The aim is to find the shear strain between [001] and [100] at which SiO2 (P4_32_12) has a band gap of 5.416 eV, within 0.008 eV. Method: LDA in VASP 6.6.1. Runs are possible only at the following settings: 0, +2.25, +4.5 and +6.75 %.

The first run, at 0 %, gives 5.505 eV.

Starting at the extreme setting left a value that is too high. Every remaining setting lies on one side. The next run uses +2.25 % and gives 5.488 eV.

The last step moved toward the target but fell short. A run further on, at +4.5 %, gives 5.442 eV.

The last two results, joined by a straight line, hit the target at about +5.8 %. A run at +6.75 %, the nearest setting, gives 5.401 eV.

Neither neighbour is within the tolerance: +4.5 % and +6.75 % bracket 5.416 eV but both miss. Closest: +6.75 %, at 5.401 eV. A straight line between the two gives roughly +5.9 %.